Which of 9 sheets that contain molybdenum had an ionisation energy of 5.705 eV, to within 0.100 eV, was determined by calculating one candidate at a time with r2SCAN+rVV10 in VASP.

Before the search, the mean nearest-neighbour distance of each candidate was known from earlier calculations. The values were these.

| candidate | form | mean nearest-neighbour distance (Å) |
|---|---|---|
| MoTe2 | single layer | 2.723 |
| WMoTe3Se | 2 layers | 2.628 |
| WMoSe2S2 | single layer | 2.445 |
| CdMoTeO6 | single layer | 1.861 |
| MoO3 | single layer | 1.758 |
| MoSe2 | 3 layers | 2.530 |
| WMoSe4 | 2 layers | 2.530 |
| Hg2MoO4 | 2 layers | 1.906 |
| Mo2SeS3 | 2 layers | 2.422 |

Since earlier results for sheets that contain molybdenum had mostly paired a larger mean nearest-neighbour distance with a lower ionisation energy, this relation was used to pick the next candidate.

Calculation began with Hg2MoO4, whose ionisation energy came out at 7.079 eV. This was too high, so a crystal with a larger mean nearest-neighbour distance came next: Mo2SeS3, with 2.422 Å. It gave 5.885 eV. The value lay above the target. WMoSe2S2, with a larger mean nearest-neighbour distance of 2.445 Å, was calculated next and gave 5.710 eV. This crystal met the tolerance, and the search stopped after three runs.